# Setting the formation energy of Ti3WTe3Se5 (P3m1) through the share of Te replaced by S

Which share of Te replaced by S gives Ti3WTe3Se5 (P3m1) a formation energy of -0.855 eV/atom, within 0.020 eV/atom? Runs with rVV10 in the unnamed plane-wave code settle the question. Calculations are available only at the following settings: 0, 33.3, 66.7 and 100 %.

The first run, at 100 %, gives -0.946 eV/atom.

Because the first setting lay at the limit of the range and the value came out too low, only one side is left to search. The run at 66.7 % gives -0.851 eV/atom.

The value falls inside the tolerance around the target, -0.855 eV/atom, and the search ends.

An interpolation between the runs gives about 68.1 % for exactly -0.855 eV/atom.